## Finding the biaxial strain in the (10-10) plane that gives Te (P3_121) a chosen minimum direct gap

The question here is at which biaxial strain in the (10-10) plane the minimum direct gap of Te (P3_121) reaches 0.554 eV, within 0.009 eV. We answer it with G0W0@PBE calculations in VASP. Before these calculations, all structures were relaxed with PBE. The available settings are limited to -1.5, -0.75, 0, +0.75 and +1.5 %.

We start at 0 % and get 0.474 eV.

That is too low, and a single run doesn't tell us which way to go, so a second run is made at +1.5 %. It gives 0.382 eV.

From a straight line through the previous two runs, the estimate is about -1.30 %. The next run is at -1.5 %, as near to it as we can get, giving 0.559 eV.

The result falls within the tolerance, so the search is finished after three runs.